Here 9 carbon vacancies are searched for a defect formation energy of 1.42 eV, within 0.08 eV, with one candidate at a time calculated by PET-OMAD-S in UPET. Listed below is the maximum shift of a host atom of each candidate, taken from earlier calculations.

| candidate | crystal structure | defect | max. shift of a host atom (Å) |
|---|---|---|---|
| HfTaC2 | P4/mmm | C vacancy (next to 4 Hf and 2 Ta), cell of 31 atoms | 0.12 |
| MoSiC2 | P-4m2 | C vacancy, cell of 31 atoms | 0.29 |
| Hf2Ti3NbC6 | C2/m | C vacancy (next to 2 Hf, 1 Nb and 3 Ti), cell of 23 atoms | 0.12 |
| TiTaC | Imma | C vacancy (next to 2 Ta and 4 Ti), cell of 23 atoms | 0.05 |
| TiTaNbC3 | I4mm | C vacancy (next to 1 Nb, 1 Ta and 4 Ti), cell of 29 atoms | 0.15 |
| Si3C | P-4m2 | C vacancy, cell of 31 atoms | 0.29 |
| HfTi2CN2 | P3m1 | C vacancy, cell of 23 atoms | 0.09 |
| Ti3AlC | Pm-3m | C vacancy, cell of 34 atoms | 0.04 |
| Si4GeC5 | P3m1 | C vacancy (site 1 of 5), cell of 39 atoms | 0.07 |

Since earlier results for carbon vacancies show a larger maximum shift of a host atom mostly going with a lower defect formation energy, the candidates are chosen accordingly.

Calculated first, the C vacancy in TiTaNbC3 gives 0.70 eV.

Too low a result calls for a smaller maximum shift of a host atom, and the C vacancy in Si4GeC5, with 0.07 Å, gives 3.36 eV.

That is too high, so a crystal with a larger maximum shift of a host atom comes next: the C vacancy in HfTaC2, whose maximum shift of a host atom is 0.12 Å. It gives 1.45 eV.

Since this is within the tolerance of the target value, this crystal is the one that was looked for, found after three runs.